Screening of crystals that contain oxygen for a target maximum zone-centre phonon frequency without LO shift

Using VASP 6.6.1 and PBEsol, the maximum zone-centre phonon frequency without LO shift of 9 crystals that contain oxygen is calculated one candidate at a time until a value of 1094.88 cm⁻¹ within 20.00 cm⁻¹ is found.

For each candidate, the mean nearest-neighbour distance has been obtained in earlier calculations. The values are as follows.

```
candidate         mean nearest-neighbour distance (Å)
Ba2Nb2O7 (C2/m)                                  1.99
Mg4ZnO5 (Immm)                                   2.10
NaYO2 (P6_3/mmc)                                 2.16
Na2SO4 (Fddd)                                    1.73
Zr2GeSnO8 (Cmm2)                                 1.98
AlHO2 (Pa-3)                                     1.38
NbAlPb2O6 (Amm2)                                 2.04
TaNbGa2O8 (P2)                                   1.93
Rb2Sn2O3 (R-3m)                                  2.34
```

Earlier results for crystals that contain oxygen show that those with a larger mean nearest-neighbour distance mostly have a lower maximum zone-centre phonon frequency without LO shift. For crystals that contain oxygen, this is used to guide the choice.

1. The search starts with Mg4ZnO5, which gives 609.06 cm⁻¹.
2. As the last value lies below the target, Na2SO4, with a smaller mean nearest-neighbour distance of 1.73 Å, follows. It yields 1101.05 cm⁻¹.

This result is close enough to 1094.88 cm⁻¹, and the crystal is taken as the one sought. In total, two runs were made.